# Finding the biaxial strain in its plane that gives Hf4Se3S5 (single layer) a chosen electron affinity

This search uses HSE06@PBE in GPAW 26.7.0 to find the biaxial strain in its plane at which Hf4Se3S5 (single layer) reaches an electron affinity of 4.686 eV within 0.010 eV. Keep in mind that a different method, PBEsol, was used to relax the crystal structures before these calculations were done. The available settings are -2.4, -1.2, 0, +1.2 and +2.4 %. Any answer therefore has to be one of these values.

We begin at 0 % and obtain 4.798 eV. That is higher than we want. One run alone does not show which way the setting should change, so a second run follows at +2.4 %, giving 4.680 eV.

The value is within the tolerance, which completes the search after two runs. An interpolation between the runs suggests that about +2.28 % would give exactly 4.686 eV.